**The biaxial strain in the (10-10) plane at which InGaZnO4 (R3m) reaches a given minimum direct gap**

Question: at which biaxial strain in the (10-10) plane does the minimum direct gap of InGaZnO4 (R3m) reach 1.166 eV, within 0.005 eV? Calculations with PBEsol in Quantum ESPRESSO 7.5 answer it. The calculations can be done at -1, -0.5, 0, +0.5 and +1 % and at no other setting.

The first run is at 0 %. It gives 1.210 eV.
A second run is needed to find the direction, since the value is too high. At −0.5 % it gives 1.220 eV.
The value moved away from the target. A run on the other side, at +1 %, gives 1.126 eV.
A straight line through the last two runs reaches the target at about +0.36 %. The nearest available setting is +0.5 %. It gives 1.168 eV.
That meets the tolerance, and the search stops after four runs.